### Screening of films with (11-20) faces for a target electron affinity

The search concerns which of 11 films with (11-20) faces has an electron affinity of 4.7 eV to within 0.1 eV. Candidates are evaluated one by one using rSCAN in GPAW. Prior to these calculations, all structures were relaxed with PBE. For each candidate, the band gap obtained in earlier calculations is summarised in the table below.

<table>
<tr><th>candidate</th><th>crystal structure</th><th>film</th><th>band gap (eV)</th></tr>
<tr><td>GaAlSb2(11-20)</td><td>R3m</td><td>11.0 Å</td><td>0.819</td></tr>
<tr><td>ZnCdSe2(11-20)</td><td>R3m</td><td>8.4 Å</td><td>1.933</td></tr>
<tr><td>Cd2TeS(11-20)</td><td>R3m</td><td>8.9 Å</td><td>1.705</td></tr>
<tr><td>AlGaSbP(11-20)</td><td>R3m</td><td>8.3 Å</td><td>1.221</td></tr>
<tr><td>AlB2SbP2(11-20)</td><td>P3m1</td><td>7.2 Å</td><td>0.519</td></tr>
<tr><td>Al5In2N7(11-20)</td><td>–</td><td>11 Å, In at the surface</td><td>1.571</td></tr>
<tr><td>BeTe(11-20)</td><td>wurtzite</td><td>14.0 Å</td><td>2.487</td></tr>
<tr><td>AlN(11-20)</td><td>–</td><td>11 Å, Al at the surface</td><td>3.463</td></tr>
<tr><td>CaGa2Sb2(11-20)</td><td>R-3m</td><td>4.4 Å</td><td>1.023</td></tr>
<tr><td>AlP(11-20)</td><td>wurtzite</td><td>11.7 Å</td><td>2.195</td></tr>
<tr><td>AlBN2(11-20)</td><td>R3m</td><td>8.6 Å</td><td>2.973</td></tr>
</table>

Candidates are selected on the basis that, for films with (11-20) faces, earlier results mostly link a larger band gap with a smaller electron affinity.

For AlP(11-20), chosen as the starting candidate, the electron affinity is found to be 3.9 eV. The value falls short of the target, so a candidate with a smaller band gap is chosen. For AlGaSbP(11-20) (1.221 eV), 4.1 eV is obtained. As the result is too low, AlB2SbP2(11-20) is calculated next, its band gap of 0.519 eV being smaller. It yields 4.6 eV. The target of 4.7 eV is thus met by this crystal, and no further candidates were examined.